The target is a minimum direct gap of 2.52 eV, within 0.09 eV. The candidates are 11 crystals of space group Pm. Each is calculated in turn with revPBE in SIESTA. All structures had been relaxed with PBE before this step. Below, each candidate appears with its known mean atomic mass.

| candidate | mean atomic mass (u) |
|---|---|
| KNaTe2H2 | 53 |
| Al3InSb4 | 85 |
| TaNbV2O10 | 38 |
| BaTiSO2 | 50 |
| KNaH2S2 | 21 |
| Si3Ge3N8 | 30 |
| Si2GeN4 | 26 |
| Si2GeSn3N8 | 43 |
| ScAlGa2N4 | 33 |
| KNaH2Se2 | 37 |
| ZrHfTi2O8 | 41 |

The choice rests on earlier results for crystals of space group Pm. There, a higher mean atomic mass mostly comes with a smaller minimum direct gap.

The first calculation is for Si3Ge3N8. It yields 3.25 eV.

Too high. The next candidate needs a higher mean atomic mass. We take Si2GeSn3N8, at 43 u. The result is 1.12 eV.

The linear estimate from the last two results is a mean atomic mass of about 34 u. The closest remaining candidate is ScAlGa2N4, with 33 u. Its result is 2.73 eV.

A linear estimate asks for a mean atomic mass of about 34 u. Of the remaining crystals, KNaH2Se2 is nearest, with 37 u. This gives 2.50 eV.

This crystal is the one we were looking for. The search ends.